On the share of Zr replaced by Al required for a given density of Zr (fcc)

The aim is to find the share of Zr replaced by Al at which the density of Zr (fcc) equals 2.721 g/cm³, within a tolerance of 0.200 g/cm³. The calculations use PBEsol in VASP 6.6.1. The set of settings at which calculations were possible is limited to 0, 25, 50, 75 and 100 %.

The search begins at 25 %, where the value obtained is 6.145 g/cm³. The result exceeds the target, but one run alone does not show which way to move. A second run at 0 % gives 6.805 g/cm³.

The last step moved the value away from the target, so the next calculation is made on the other side, at 75 %. It gives 4.231 g/cm³. The change was in the right direction but insufficient. Continuing in the same direction, a calculation at 100 % gives 2.758 g/cm³. This lies within the tolerance around the target of 2.721 g/cm³, and the search ends after four runs.